We look for the pressure at which the volume per atom of Na2NbCuO4 (P-6m2) reaches 13.159 Å³ within 0.060 Å³, and answer this with PBE calculations in VASP 6.6.1. Only the settings 0, 1.5, 3 and 6 GPa are open to calculation.

We start at 0 GPa and obtain 13.845 Å³. So far the result is too high, and pressure lowers the volume per atom. The search therefore continues with 3 GPa and obtains 13.147 Å³. With this value inside the tolerance, no further run is needed. For exactly 13.159 Å³, interpolation between the runs suggests about 2.95 GPa.